This section traces a search for the strain along [0001] under uniaxial stress at which the minimum direct gap of MgZnO2 (R-3m) equals 2.92 eV, within 0.01 eV, based on PBEsol calculations performed in VASP. Calculations are available only at the following settings: -2.25, -1.5, -0.75 and 0 %.

Starting at 0 %, the result is 2.88 eV.

Starting from an end setting, the search obtained a value below the target, so only settings on the opposite side remain under consideration. Of these, -0.75 % is taken next and gives 2.93 eV.

That result is close enough to the target, so no further runs are needed. In total the search took two runs.